### Finding a crystal with a given volume per atom among crystals that contain selenium

Among 11 crystals that contain selenium, we looked for a volume per atom of 30.859 Å³, within 0.500 Å³. The volume per atom was computed with PET-OMat-S in UPET 0.3.1 for one candidate at a time. The table lists the mean atomic mass of each candidate, which was already known.

\begin{tabular}{lr}
\hline
candidate & mean atomic mass (u) \\
\hline
WSeO2 (P4/mmm) & 74 \\
Zn2HgTe2Se (I-4m2) & 111 \\
NdMo6Se8 (R-3) & 90 \\
Al4FeHgSe8 (F-43m) & 71 \\
Ca4Te3Se (Pm-3m) & 78 \\
MnCdSeS (R3m) & 70 \\
AgBiP2Se6 (P2\_1) & 85 \\
CaY2Te3Se (Pm) & 97 \\
Sn2Bi2Se5 (Cm) & 117 \\
Sc2Ge2Te4Se (Cm) & 92 \\
CrSeO6 (Pmma) & 28 \\
\hline
\end{tabular}

The choice of candidates followed a trend from earlier results for crystals that contain selenium. In these, the mean atomic mass and the volume per atom mostly rise together. The first candidate is NdMo6Se8. Its volume per atom is 21.087 Å³. To raise the result, we chose Zn2HgTe2Se, whose mean atomic mass is higher (111 u). This gives 29.724 Å³. A straight line through the last two results puts the target at a mean atomic mass of about 114 u. Of the remaining candidates, Sn2Bi2Se5 comes nearest (117 u). It gives 30.530 Å³. This is the crystal that was sought.